### On the share of F replaced by H required for a given entropy at 298 K of MgF2 (rutile)

The aim is to find the share of F replaced by H at which the entropy at 298 K of MgF2 (rutile) equals 10.5 J/(K·mol of atoms), within a tolerance of 0.4 J/(K·mol of atoms). The calculations use PBEsol in VASP. The set of settings at which calculations were possible is limited to 0, 37.5, 62.5, 75 and 100 %.

A first run is made at 75 %, giving 12.8 J/(K·mol of atoms).
Being too high, the first value calls for a second run, since the appropriate direction cannot be inferred from one result. At 62.5 %, the value is 13.9 J/(K·mol of atoms).
The change took the value further from the target. Reversing direction, a run at 100 % gives 10.6 J/(K·mol of atoms).
With this result inside the tolerance, the search is complete after three runs.

For reference, the table below lists every run discussed so far, arranged in the order of execution.

| share replaced (%) | entropy at 298 K (J/(K·mol of atoms)) |
|---|---|
| 75 | 12.8 |
| 62.5 | 13.9 |
| 100 | 10.6 |